At which pressure does the lattice parameter c of TiCoGe (P-62m) reach 3.659 Å, within 0.003 Å? r2SCAN calculations in VASP are used to find out. Only 0, 2.5, 5 and 10 GPa can be used as settings for the runs.

The first run, at 0 GPa, gives 3.690 Å. The value so far is too high. Since pressure usually shortens the lattice parameters, the next run uses 2.5 GPa, which gives 3.675 Å. A linear estimate from the last two points gives about 5.2 GPa. The closest setting available, 5 GPa, gives 3.661 Å. The search ends at 5 GPa, which gives 3.661 Å and so meets the target.

The runs, in the order in which they were made:

| pressure (GPa) | c (Å) |
|---|---|
| 0 | 3.690 |
| 2.5 | 3.675 |
| 5 | 3.661 |